Biaxial strain in the (001) plane and the volume per atom of Fe5Co2 (Fmmm)

For Fe5Co2 (Fmmm), the question was at which biaxial strain in the (001) plane its volume per atom would equal 11.79 Å³, within 0.02 Å³. It was answered with EAM calculations run in LAMMPS. The settings open to the runs were limited to 0, +0.8, +1.6 and +2.4 %.

The first calculation was done at 0 % and gave 11.52 Å³. The value so far was too low. Since stretching a crystal usually gives it more volume, the next run used +0.8 %, which gave 11.63 Å³.

A straight line through the last two runs reached the target at about +1.96 %. The nearest available setting was +1.6 %, which gave 11.75 Å³. This moved toward the target without reaching it, so the search continued in the same direction to +2.4 %, which gave 11.86 Å³. The search closed with no setting inside the tolerance. The results for +1.6 % and +2.4 %, two neighbouring settings, lay on either side of 11.79 Å³. Of these, +1.6 % was closer, giving 11.75 Å³. A linear estimate put the target at roughly +1.89 %.